Which of 11 germanium vacancies in crystals that contain germanium reaches a defect formation energy of 1.266 eV within 0.300 eV? I address this with SevenNet-l3i5 calculations in SevenNet, one candidate after another.

From earlier calculations, I have the following values of outward shift of the neighbours for the candidates.

```json
[
  {"candidate": "Si3Ge7", "crystal structure": "R3m", "defect": "Ge vacancy (site 5 of 7), cell of 29 atoms", "mean outward shift of neighbours (Å)": -0.400},
  {"candidate": "SiGe6Sn5", "crystal structure": "P3m1", "defect": "Ge vacancy (site 4 of 6), cell of 35 atoms", "mean outward shift of neighbours (Å)": -0.430},
  {"candidate": "Ge2SnN4", "crystal structure": "P2_1/m", "defect": "Ge vacancy (site 1 of 2), cell of 27 atoms", "mean outward shift of neighbours (Å)": 0.099},
  {"candidate": "Si2GeN4", "crystal structure": "Pm", "defect": "Ge vacancy (site 2 of 2), cell of 27 atoms", "mean outward shift of neighbours (Å)": 0.093},
  {"candidate": "Mn3Ge", "crystal structure": "Cu3Au type", "defect": "Ge vacancy, cell of 31 atoms", "mean outward shift of neighbours (Å)": -0.083},
  {"candidate": "GeSn", "crystal structure": "Pmma", "defect": "Ge vacancy, cell of 31 atoms", "mean outward shift of neighbours (Å)": -0.373},
  {"candidate": "SiGeSn", "crystal structure": "P3m1", "defect": "Ge vacancy (next to 4 Si), cell of 23 atoms", "mean outward shift of neighbours (Å)": -0.618},
  {"candidate": "Si11Ge", "crystal structure": "P-4m2", "defect": "Ge vacancy, cell of 47 atoms", "mean outward shift of neighbours (Å)": -0.290},
  {"candidate": "TiGeO4", "crystal structure": "Cmmm", "defect": "Ge vacancy, cell of 23 atoms", "mean outward shift of neighbours (Å)": 0.191},
  {"candidate": "SiGe5N8", "crystal structure": "R-3m", "defect": "Ge vacancy (6-fold site), cell of 27 atoms", "mean outward shift of neighbours (Å)": 0.122},
  {"candidate": "Ge7C", "crystal structure": "P-43m", "defect": "Ge vacancy (next to 4 Ge), cell of 31 atoms", "mean outward shift of neighbours (Å)": -0.442}
]
```

In earlier results for germanium vacancies in crystals that contain germanium, candidates with a larger outward shift of the neighbours mostly showed a higher defect formation energy. I choose the next candidate accordingly.

A first calculation for the Ge vacancy in Ge7C yields 0.670 eV. The result falls short of the target. I therefore choose the Ge vacancy in Si3Ge7, whose outward shift of the neighbours is larger at −0.400 Å, and obtain 1.420 eV. This crystal matches the target of 1.266 eV within the tolerance, so it is the one I was looking for. The search took two runs.